# Finding the biaxial strain in the (001) plane that sets the density of Al2In3P5 (I-4m2)

For Al2In3P5 (I-4m2), the biaxial strain in the (001) plane is changed until the density is 3.741 g/cm³, within 0.005 g/cm³. All runs are done with GFN1-xTB in tblite. Only the values -2, -1, 0, +1 and +2 % can be sampled in the calculations.

The first run, at 0 %, gives 3.769 g/cm³. The value is too high at this point. We moved to +1 %, since stretching a crystal usually lowers its density. The new value is 3.744 g/cm³. This result lies close enough to the target of 3.741 g/cm³. The search stops after two runs.